The aim is to find which of 11 crystals of four elements has an effective electron mass of 0.213 mₑ to within 0.020 mₑ. Candidates are taken one at a time and calculated with PBE in SIESTA 5.4.2. The table below gives the band gap for each candidate, taken from earlier calculations.

| candidate | band gap (eV) |
|---|---|
| Ba3SrIn4O10 (P1) | 0.97 |
| KLiMoO4 (Cm) | 3.76 |
| HfMoH2O6 (R-3) | 1.45 |
| Sr2ZrSnO6 (P4mm) | 2.21 |
| MgCdHg2Te4 (Pm) | 0.30 |
| Cs2CdPbBr6 (P4/mmm) | 1.43 |
| Hf2SiGeO8 (Pmmm) | 1.47 |
| Ba2LaTaO6 (R-3) | 3.60 |
| Na4Ta3SbO12 (P-1) | 2.49 |
| SrLaInO4 (I4mm) | 2.87 |
| RbSrInP2 (P-4m2) | 0.39 |

Among crystals of four elements, a larger band gap mostly goes with a larger effective electron mass, according to earlier results. This guided which candidate to try next. First we calculate MgCdHg2Te4 and obtain 0.032 mₑ. To bring the value up, we take RbSrInP2, which has a larger band gap (0.39 eV). This gives 0.215 mₑ. That matches the target of 0.213 mₑ, and the search stops after two runs.